At what share of Sb replaced by As does the volume per atom of GaAlSb2 (R3m) reach 27.67 Å³, within 0.30 Å³? We answer this with PET-MAD-S 1.6 calculations in UPET. Calculations can only be run at the following settings: 0, 25, 50, 75 and 100 %.

Starting at 0 %, we obtain 29.24 Å³. Starting from an extreme setting gave a value above the target. That leaves only the settings on one side, and 25 % comes next, at 27.51 Å³. That falls within the tolerance, which ends the search after two runs.